The strain along [100] under uniaxial stress is sought at which W3MoTe6S2 (Pm) has a mean nearest-neighbour distance of 2.5816 Å, with a tolerance of 0.0006 Å. Calculations with r2SCAN+D3(BJ) in VASP decide the question. The set of permitted settings is restricted to -3.6, -2.4, -1.2 and 0 %.

Starting at 0 %, the result is 2.5883 Å. The current result is too high, and stretching a crystal usually moves its atoms apart. The search therefore moves to -2.4 %. Result: 2.5814 Å. The tolerance is met, and no further runs are needed. The search took two runs.